Question: which of 15 crystals that contain magnesium has a maximum zone-centre phonon frequency without LO shift of 488.2 cm⁻¹, within 20.0 cm⁻¹? The maximum zone-centre phonon frequency without LO shift is calculated with MACE-MPA-0 in MACE 0.3.16, one candidate at a time.

Each candidate has a known volume per atom from earlier work. The values are these:

| candidate | structure | volume per atom (Å³) |
|---|---|---|
| Mg2Co3Ni3C2 | P-4m2 | 10.86 |
| MgZn2HgO4 | Pm | 13.70 |
| Mg3Hf4SnO12 | Im-3 | 12.10 |
| MgCd2O3 | P-3m1 | 12.26 |
| MgHf4Al6Au | C2/m | 17.87 |
| Mg2ZnCuO4 | Amm2 | 12.74 |
| MgCd2HgSe4 | Pmm2 | 29.66 |
| Mg4CdHgAs4 | Pm | 22.42 |
| Ca2MgSe3 | Immm | 24.80 |
| Mg2ZnCdO4 | P3m1 | 13.32 |
| MgSnPbSe3 | P3m1 | 26.35 |
| MgSnSb2 | Ima2 | 27.81 |
| Mg2HfTiO6 | R3 | 11.21 |
| Ca2MgAs2H4O10 | P-1 | 10.98 |
| Mg3Zn2HgO6 | P3m1 | 13.09 |

The choice rests on earlier results for crystals that contain magnesium. In these, the maximum zone-centre phonon frequency without LO shift mostly falls as the volume per atom rises. For MgSnPbSe3, the first candidate, the calculation gives 236.7 cm⁻¹. The last result is too low. So a crystal with a smaller volume per atom is next: Ca2MgSe3, with 24.80 Å³. It gives 197.9 cm⁻¹. With Ca2MgSe3 the result got worse, not better. So the volume per atom is not the whole story. The search continues. Since the result is too low, the next candidate has a smaller volume per atom. This is Mg4CdHgAs4, with 22.42 Å³. Its result: 234.6 cm⁻¹. Since the result is too low, the next candidate has a smaller volume per atom. This is MgHf4Al6Au, with 17.87 Å³. Its result: 440.6 cm⁻¹. The value falls short. The choice moves to a smaller volume per atom: MgZn2HgO4, at 13.70 Å³. It gives 506.1 cm⁻¹. This crystal matches the target 488.2 cm⁻¹. The search stops after five runs.